This search looks for the strain along [111] under uniaxial stress that brings the mean nearest-neighbour distance of TiCo3 (Cu3Au type) to 2.528 Å within 0.001 Å. All runs use CHGNet 0.3.0 in the chgnet package. Runs are possible only at the following settings: 0, +0.8, +1.6 and +2.4 %.

At 0 %, the first result is 2.542 Å. Starting from an end setting gave a result that is too high. The search therefore proceeds in the one direction left open, to +0.8 %, where the result is 2.537 Å.

Next, +2.4 % is chosen as the setting nearest to +2.24 %, where a straight line through the last two runs meets the target. It gives 2.528 Å. With this result inside the tolerance, no further runs are needed.